Aim of these runs: find the pressure at which the density of TaV2BiO10 (Pm) comes to 5.53 g/cm³ within 0.01 g/cm³. Method: PET-OMat-S, program: UPET. I can only run the calculations at 0, 2, 4 and 6 GPa.

At 0 GPa the first run gives 5.43 g/cm³. The last result is too low, and pressure raises the density. I therefore chose 4 GPa as the next setting. Result: 5.62 g/cm³. The linear estimate from the last two runs is about 2.1 GPa. Nearest setting available: 2 GPa. Result: 5.53 g/cm³. The result matches the target of 5.53 g/cm³ closely enough, so I end the search.